Goal: find the biaxial strain in the (0001) plane at which the strain normal to the plane of WMoN2 (P6_3/mmc) reaches 0.873 %, within 0.090 %. Calculated with PET-OMat-S in UPET 0.3.1. Settings are limited to -1.5, -0.75, +0.75 and +1.5 %. Other values cannot be run.

First run at +1.5 %: -0.884 %. So far the value is too low. We know that a crystal that is stretched in a plane usually gets thinner across it. That points to +0.75 %, which gives -0.451 %. A line through the last two points hits the target near -1.54 %. Closest option is -1.5 %. Got 0.921 %. Close enough to 0.873 %. Search done after three runs.